### Progress report: searching crystals that contain magnesium for a given linear thermal expansion coefficient at 300 K

The task is to find, among 11 crystals that contain magnesium, a crystal whose linear thermal expansion coefficient at 300 K is 20.22 ×10⁻⁶/K to within 0.30 ×10⁻⁶/K. Each candidate is calculated separately using Quantum ESPRESSO with PBE.

For each candidate, the shear modulus from earlier calculations is listed below.

```
candidate         structure  shear modulus (GPa)
Mg2Si          antifluorite                   46
CaMg3O4               Pm-3m                   99
CaMgS2               P4/mmm                   43
KMgF3      cubic perovskite                   43
RbKMg2F6              Fm-3m                   42
MgSe              rock salt                   42
MgZnO2               P4/mmm                   88
MgTe              rock salt                   31
MgO               rock salt                  117
MgS               rock salt                   52
KMgH3      cubic perovskite                   32
```

For crystals that contain magnesium, the linear thermal expansion coefficient at 300 K is mostly smaller where the shear modulus is higher, according to earlier results. This guided my choice. Starting with MgZnO2, I get 13.43 ×10⁻⁶/K for the linear thermal expansion coefficient at 300 K. The value is below the target. I therefore chose MgTe, with its lower shear modulus of 31 GPa, and got 21.48 ×10⁻⁶/K. Since the result is too high, I moved to RbKMg2F6, whose shear modulus is higher at 42 GPa. The result is 20.42 ×10⁻⁶/K. This is the crystal I was looking for, so the search ends after three runs.